# Matching a required density of Si3GeC2 (P3m1) through the pressure

I wanted to know at which pressure the density of Si3GeC2 (P3m1) would come to 4.324 g/cm³, within 0.020 g/cm³. This was worked out with PBEsol calculations in the unnamed code. Runs were possible only at the settings 0, 5, 10, 15 and 20 GPa, so the calculations were limited to these values.

At 0 GPa, the first calculation gave 3.858 g/cm³. At this point the value was too low. From physics, pressure raises the density. Following this, 5 GPa was run next and gave 3.992 g/cm³. The last step had gone in the right direction but not far enough, so the next run was at 10 GPa, further on. This gave 4.112 g/cm³. A linear estimate based on the last two runs gave about 18.8 GPa. The run at the nearest available setting, 20 GPa, gave 4.326 g/cm³. Since this lay within the tolerance, no further runs were needed, and four runs had been made in total.

For reference, the runs from this section were collected in the following table in the order they were made.

| pressure (GPa) | density (g/cm³) |
|---|---|
| 0 | 3.858 |
| 5 | 3.992 |
| 10 | 4.112 |
| 20 | 4.326 |